**MgS (rock salt): minimum direct gap as controlled by biaxial strain in the (001) plane**

The question addressed here is what biaxial strain in the (001) plane gives MgS (rock salt) a minimum direct gap of 3.56 eV, to within 0.02 eV. Each step is a calculation with PBEsol, carried out in Quantum ESPRESSO 7.5. The available settings are limited to -2, -1, 0, +1 and +2 %.

Run 1 is at 0 % and gives 3.70 eV. This is too high, and a single run does not show which direction to take, so a second run is made at −2 %. It gives 3.85 eV. Drawing a straight line through the last two results puts the target near +1.9 %. At +2 %, the nearest setting available, the value is 3.43 eV. From a linear estimate the target should lie at roughly +0.8 %. The run is made at +1 %, the closest available setting, and returns 3.56 eV. The value is accepted, being within the tolerance, and the search ends.